This section shows how the pressure needed for a c-axis product of resistivity and mean free path of 14.24 ×10⁻¹⁶ Ω m² in CuPt (R-3m) can be found by calculation. We accept a deviation of 0.03 ×10⁻¹⁶ Ω m² and use PBEsol in VASP 6.6.1. The available settings are limited to 0, 5, 10, 15 and 20 GPa, and the answer must be sought among these.

A first calculation is made at 0 GPa. The result is 14.79 ×10⁻¹⁶ Ω m². Since the first run sat at the edge of the available settings and its value was too high, the remaining settings all lie on one side. Of these, 10 GPa is tried next and gives 14.30 ×10⁻¹⁶ Ω m². The direction was correct, but the target has not yet been reached. Continuing to 15 GPa, we obtain 14.14 ×10⁻¹⁶ Ω m². No available setting gives a result within the tolerance. The neighbouring settings 10 GPa and 15 GPa give results on either side of the target of 14.24 ×10⁻¹⁶ Ω m², yet both miss it. Of these, 10 GPa comes closest, with 14.30 ×10⁻¹⁶ Ω m². Interpolating linearly between them, we would expect the target at about 11.9 GPa.